The task is to find, among 12 crystals of two elements, a crystal with an effective hole mass of 0.47 mₑ, to within 0.04 mₑ. Each candidate is calculated separately with SCAN in VASP.

Earlier calculations give the band gap of each candidate. The table below lists these values.

| candidate | band gap (eV) |
|---|---|
| BP (wurtzite) | 1.23 |
| CaTe (rock salt) | 1.95 |
| PbSe (rock salt) | 0.57 |
| SiC (zinc blende) | 1.71 |
| BeS2 (Cccm) | 1.49 |
| SiSe2 (P3_221) | 2.02 |
| SiGe9 (Imm2) | 0.41 |
| MgS (wurtzite) | 4.18 |
| CaCl2 (rutile) | 5.93 |
| CaS (rock salt) | 2.81 |
| ZnSe (zinc blende) | 1.83 |
| Si5Ge7 (Pm) | 0.58 |

In earlier results for crystals of two elements, crystals with a larger band gap mostly show a larger effective hole mass. The choice of candidate follows this trend.

We start the search with BeS2 and obtain 0.28 mₑ.

Too low. To bring the value up, we move to a larger band gap. The next candidate is SiSe2 with 2.02 eV, and it gives 1.08 mₑ.

A straight line through the last two results puts the target at a band gap of about 1.62 eV. Of the crystals left, SiC comes nearest, with 1.71 eV. It gives 0.47 mₑ.

That is close enough to 0.47 mₑ, and the search ends with this crystal.